The question is which of 12 crystals that contain germanium has a mean nearest-neighbour distance of 2.40 Å, within 0.03 Å. The mean nearest-neighbour distance is calculated one candidate at a time with PBE in VASP.

The known mean atomic mass of each candidate is given in the following table.

```
candidate	structure	mean atomic mass (u)
Pd4Si3Ge	Pm	72.8
Si2GeSnO8	Pm	31.3
SiGe3	P-4m2	61.5
Si5GeC6	P31m	23.8
Ge2SnTeS2	P3m1	75.9
Si5GeSnC5	P3	32.7
Ge2SeS	Pmm2	64.1
FeNiGe2	Pmc2_1	64.9
Si3Ge3N8	Imm2	29.6
NaGe	Fd-3m	47.8
Si6GeSn	P1	45.0
Zr2GeO6	C2	39.0
```

Earlier results indicate a rule for crystals that contain germanium. Those with a higher mean atomic mass mostly show a larger mean nearest-neighbour distance. The search relies on this rule. The calculation for Ge2SnTeS2 comes first. It yields 2.72 Å. Too high, so we move to a lower mean atomic mass. The candidate is SiGe3, at 61.5 u. The calculation yields 2.45 Å. The value is above the target. The next candidate needs a lower mean atomic mass. Si6GeSn has 45.0 u and gives 2.40 Å. Si6GeSn gives 2.40 Å, which meets the target. Three runs were made in all.